Using VASP with PBE, runs for CoSi2 (fluorite) at different values of biaxial strain in the (001) plane are made until the mean nearest-neighbour distance comes within 0.001 Å of 2.327 Å. We can run at -1.2, 0, +1.2 and +2.4 %, with nothing in between.

At 0 %, the first calculation returns 2.320 Å.

Because stretching a crystal usually moves its atoms apart, a value that is too low means stepping toward +1.2 %. Result: 2.327 Å.

This meets the tolerance. Search finished.